Which of 12 crystals of space group I-4m2 has an electronic permittivity of 5.00, within 0.20? The electronic permittivity is calculated for one candidate at a time with PBEsol in VASP.

Earlier calculations give the band gap of every candidate. These values are collected in the following table.

```
candidate    band gap (eV)
Al3As2P               1.33
TiSiO4                2.13
Mg2Zn2CdTe5           1.33
Al2GaN3               3.14
LuYV2O8               2.88
MgZn2Se2S             1.83
Si2GeSnO8             1.63
B3PN2                 1.11
LuYP2O8               5.98
HfGeO4                3.03
Y2AsPO8               4.22
MgZn2O3               1.37
```

Among crystals of space group I-4m2, a larger band gap has in earlier results mostly gone together with a lower electronic permittivity. The search draws on this tendency.

1. We begin with MgZn2Se2S, which gives 6.01.
2. The result exceeds the target. We therefore turn to LuYV2O8, whose band gap of 2.88 eV is larger. Its value is 4.41.
3. The last two results define a straight line. It reaches the target at a band gap of roughly 2.49 eV, so TiSiO4, at 2.13 eV, is next. Its value is 5.02.

This meets the target of 5.00 within the tolerance. The crystal sought has been found after three runs.